## Searching crystals that contain molybdenum for a target formation energy

Among 11 crystals that contain molybdenum, we search for a formation energy of -0.4218 eV/atom, with a tolerance of 0.0300 eV/atom. The formation energy is calculated for one candidate after another, with r2SCAN in GPAW 26.7.0. The following table gives the mean nearest-neighbour distance of every candidate, taken from earlier calculations.

```
candidate    structure  mean nearest-neighbour distance (Å)
Ta5MoN6          P-6m2                                 2.22
TaMo3             R-3m                                 2.75
TaMoSi2           R-3m                                 2.52
Ti3Al2Mo3C4      P-3m1                                 2.22
NbRe2Mo           C2/m                                 2.72
W2Mo              Immm                                 2.64
VMoAs2            P3m1                                 2.51
ZrTiMo2Si4        Pmm2                                 2.57
TiCu2Mo           P4mm                                 2.61
NbRu6Mo         P4/mmm                                 2.70
NbMoSi4           Cmme                                 2.63
```

I used a trend from earlier results for crystals that contain molybdenum. In these, a larger mean nearest-neighbour distance mostly comes with a higher formation energy.

1. The first candidate is Ta5MoN6. Its formation energy comes out as -1.1509 eV/atom.
2. Since the result is too low, we look for a larger mean nearest-neighbour distance. VMoAs2 has 2.51 Å. Its result is -0.4027 eV/atom.

VMoAs2 gives -0.4027 eV/atom, which is close enough to -0.4218 eV/atom. The search is finished after two runs.